Using PBEsol in VASP 6.6.1, runs on Ni2CuAg3Sn2 (Pm) are made at several values of biaxial strain in the (001) plane until the density comes to 9.872 g/cm³, within 0.010 g/cm³. Calculations could be carried out only at the following settings: -2, -1, 0, +1 and +2 %.

The initial run at -2 % returned 10.060 g/cm³. It is known that stretching a crystal usually lowers its density. As the present value is too high, the search moved to -1 %, which gave 10.000 g/cm³. A straight line through the last two runs reaches the target at about +1.1 %. The nearest available setting, +1 %, gave 9.867 g/cm³. This result falls within the accepted tolerance around the target of 9.872 g/cm³. No further setting was tested.

For reference, all runs are collected in the following table in chronological order.

```
strain (%)  density (g/cm³)
-2                   10.060
-1                   10.000
1                     9.867
```